Locating a chosen mean nearest-neighbour distance within crystals that contain lanthanum

This section describes how I searched 14 crystals that contain lanthanum for a mean nearest-neighbour distance of 2.006 Å (within 0.060 Å), computing the mean nearest-neighbour distance for each candidate in turn with r2SCAN in VASP.

Each candidate's mean atomic mass is known in advance, as shown in the table below.

```
candidate        structure  mean atomic mass (u)
NaLaSi2O6           P4/mmm                    31
LaCuO2                R-3m                    59
La2TeSO2              C2/m                    78
LaPt5               P6/mmm                   186
LaPtSn        half-Heusler                   151
La2YNbO7              Ama2                    52
K3LaI6               Fm-3m                   102
LaAuTe2               Pnnm                   148
LaHg3           Cu3Au type                   185
LaAlO3                Imma                    43
LaScAl4               Pmma                    49
LaMgTiO4              I4mm                    39
LaPd2AsP              I4mm                    92
LaInAg2Se2O2          P4mm                    82
```

Earlier results for crystals that contain lanthanum show that those with a higher mean atomic mass mostly have a larger mean nearest-neighbour distance. I used this to guide the choice of the next candidate.

1. Starting with LaPt5, I obtain 2.774 Å.
2. Since the result exceeds the target, the next candidate has a lower mean atomic mass. I took K3LaI6 (102 u) and obtained 3.442 Å.
3. Contrary to expectation, K3LaI6 ends up further from the target, a reminder that the mean atomic mass is not all that counts. I continued from this point. To bring the result down, I turned to NaLaSi2O6, which has a lower mean atomic mass of 31 u. Its result is 1.934 Å.
4. Linearly, the last two results suggest a mean atomic mass of roughly 34 u. The nearest remaining candidate, LaMgTiO4 (39 u), gives 1.924 Å.
5. This does not follow the rule of thumb: LaMgTiO4 lies further from the target. The mean atomic mass alone therefore does not decide the result, and I continued. Since the result falls short of the target, the next candidate has a higher mean atomic mass. I took LaScAl4 (49 u) and obtained 2.871 Å.
6. A linear estimate from the last two points gives a mean atomic mass of about 40 u, so I chose LaAlO3, whose mean atomic mass of 43 u is the nearest among the remaining candidates. This gives 2.020 Å.

The search therefore ends here, with this crystal as the one sought.